**A search over the biaxial strain in the (001) plane for a target mean nearest-neighbour distance in Al2Ga3Sb4As (Cm)**

Here I looked for the biaxial strain in the (001) plane that gives Al2Ga3Sb4As (Cm) a mean nearest-neighbour distance of 2.544 Å, allowing a deviation of 0.002 Å. All runs used PBEsol in VASP. Since the calculations can only be done at -3, -2, -1 and 0 %, the question really comes down to which of these settings gets closest.

The first run, at 0 %, gives 2.578 Å. The current result is too high, and stretching a crystal usually moves its atoms apart. Putting those two together, the next setting to try was −1 %. It gave 2.566 Å. If the value changed linearly, the target would be reached near −2.8 %. So the next run is at −3 %, the nearest setting available, giving 2.543 Å. So −3 % does it, with 2.543 Å against a target of 2.544 Å. In total the search needed three runs.